Finding a target maximum zone-centre phonon frequency without LO shift among crystals that contain niobium

Among 14 crystals that contain niobium, I searched for the one whose maximum zone-centre phonon frequency without LO shift is 212.0 cm⁻¹, with a tolerance of 20.0 cm⁻¹. I calculated the maximum zone-centre phonon frequency without LO shift for each candidate in turn using MACE-MPA-0 in MACE.

The table below lists the mean nearest-neighbour distance of each candidate, taken from earlier calculations.

```
candidate,structure,mean nearest-neighbour distance (Å)
ZrNb2GeO8,I-42m,1.9484
Nb8Sn,I4/mmm,2.8463
Nb2Hg2O7,Fd-3m,2.0874
TiNbCo9W,P4mm,2.5382
CaMgNb2P4,P4/mmm,2.6069
ZrNbO4,Pmc2_1,2.1046
Li2NbSbO6,P4/mmm,2.1111
Li2NbSbO6,R-3,2.0046
TaNbSiC,Pmm2,2.3682
TiNb2Mo5,Cm,2.7339
BaCaNb2O6,Imm2,2.1620
TaNb3V2C3,Cm,2.1159
LuNbPb2O6,P4/mmm,2.1980
Nb5Mo3,P4/mmm,2.7840
```

I chose the next candidate based on earlier results for crystals that contain niobium, where a larger mean nearest-neighbour distance usually comes with a lower maximum zone-centre phonon frequency without LO shift.

My first calculation was for BaCaNb2O6, with a result of 625.0 cm⁻¹. The value was too high. I therefore picked TiNb2Mo5, with a larger mean nearest-neighbour distance of 2.7339 Å, and got 264.4 cm⁻¹. The straight line through the two most recent results meets the target at a mean nearest-neighbour distance of about 2.8170 Å. The nearest candidate still left was Nb8Sn (2.8463 Å), which gave 206.7 cm⁻¹. That meets the target of 212.0 cm⁻¹ within the tolerance, so this is the crystal I wanted, found after three runs.